You wanted to know what biaxial strain in the (0001) plane brings the mean nearest-neighbour distance of ZnSiN2 (P3m1) to 1.7677 Å, give or take 0.0010 Å. I ran PBEsol calculations in VASP 6.6.1 to find out. The calculations can only be run at -2, -1, 0, +1 and +2 %.

At 0 %, the starting point, the result was 1.7806 Å. Because stretching a crystal usually moves its atoms apart, a value that is too high tells you which side of the range to search. I therefore went to -1 % and got 1.7741 Å. Drawing a straight line through the last two results gives about -2.0 % for the target. The closest setting I could use was -2 %, and there the result was 1.7677 Å. That falls within the tolerance, so no further runs were needed.